Among 9 crystals of four elements, we look for a transverse speed of sound of 1.91 km/s within 0.10 km/s. Candidates are run one after another with r2SCAN in the unnamed code.

Earlier calculations give the volume per atom of each candidate, listed below.

| candidate | structure | volume per atom (Å³) |
|---|---|---|
| Al5GaP3N3 | P3m1 | 15.0 |
| ZnCd5Se3S3 | P3m1 | 26.0 |
| Ga6Sb3AsP2 | Pmm2 | 24.8 |
| ZrHfGe2O8 | I-4 | 10.4 |
| HfTiCO | P4/mmm | 11.0 |
| Cs2InBiBr6 | Fm-3m | 41.2 |
| HfTa3Al2C2 | P3m1 | 14.7 |
| Sc4Ga2Ge3O15 | Cc | 12.1 |
| Hg3TeSeS | P3m1 | 30.2 |

The choice is guided by earlier results for crystals of four elements: where the volume per atom is larger, the transverse speed of sound is mostly lower.

1. The first candidate is Cs2InBiBr6, with a transverse speed of sound of 1.29 km/s.
2. Below target, so we choose a smaller volume per atom. Hg3TeSeS (30.2 Å³) gives 1.33 km/s.
3. Since the result falls short, the next pick has a smaller volume per atom: Ga6Sb3AsP2 at 24.8 Å³, yielding 2.86 km/s.
4. The linear estimate from the last two results is a volume per atom of about 28.2 Å³. ZnCd5Se3S3, with 26.0 Å³, is nearest among those left and gives 1.85 km/s.

With this result, the crystal that was looked for is found after four runs.